# Share of S replaced by Se needed for a chosen lattice parameter a in MoTeS (single layer)

Goal: find the share of S replaced by Se that gives MoTeS (single layer) a lattice parameter a of 3.432 Å, to within 0.004 Å. Each run is a Stillinger-Weber calculation in LAMMPS. We can only run the calculations at 0, 25, 50, 75 and 100 %.

Starting at 75 % yields 3.423 Å. That is too low. We need a second point to see the trend and choose 50 %. The result is 3.406 Å. This step moved away from the target. A run at 100 %, on the opposite side, gives 3.442 Å. The search ends without a match. The target of 3.432 Å falls between the results for 75 % and 100 %, but both miss the tolerance. 75 % comes closest, at 3.423 Å. Linear interpolation gives about 87 % for the target.